Locating the biaxial strain in the (0001) plane that gives Al2SbP (R3m) a chosen minimum direct gap

Target: a minimum direct gap of 0.42 eV for Al2SbP (R3m), within 0.01 eV. The setting varied is biaxial strain in the (0001) plane, and each run uses LDA in GPAW 26.7.0. Runs can be performed only at -1.2, 0, +1.2 and +2.4 %.

The first run, at +2.4 %, gives 0.36 eV. An extreme setting was tried first and gave too low a value. The remaining options all lie on one side, so +1.2 % comes next: 0.42 eV. That meets the target of 0.42 eV within the tolerance, and the search stops after two runs.